The search seeks, among 10 crystals of four elements, one with a maximum zone-centre phonon frequency without LO shift of 184.9 cm⁻¹ to within 30.0 cm⁻¹, calculating each candidate in turn with PBE in SIESTA 5.4.2. Earlier calculations give the following mean nearest-neighbour distances for the candidates.

| candidate | mean nearest-neighbour distance (Å) |
|---|---|
| Ga3In3SbAs5 (Pm) | 2.589 |
| YAlAsP (R3m) | 2.542 |
| HfWH2O6 (R-3) | 1.575 |
| Ba2Ag2SeC (P-6m2) | 2.782 |
| MgHgNF (P3m1) | 2.047 |
| Na4Mg2CS2 (P4/mmm) | 2.610 |
| Mg2ZnCdO4 (P4/mmm) | 2.233 |
| Cs2RbBiF6 (Fm-3m) | 2.577 |
| Na2TaNbO6 (P4/mmm) | 2.151 |
| FeNiPdPt (Pmmm) | 2.663 |

The choice is guided by earlier results for crystals of four elements, in which the maximum zone-centre phonon frequency without LO shift is mostly lower where the mean nearest-neighbour distance is larger.

For Ga3In3SbAs5, the first candidate, the maximum zone-centre phonon frequency without LO shift comes out as 228.0 cm⁻¹.

Too high, so the search turns to a larger mean nearest-neighbour distance, choosing Na4Mg2CS2 (2.610 Å), which gives 383.2 cm⁻¹.

The value for Na4Mg2CS2 runs against the expected trend, and mean nearest-neighbour distance alone does not determine the outcome. To lower the result, Ba2Ag2SeC, with a larger mean nearest-neighbour distance of 2.782 Å, is calculated next: 191.0 cm⁻¹.

The search ends here, as this crystal fulfils the requirement.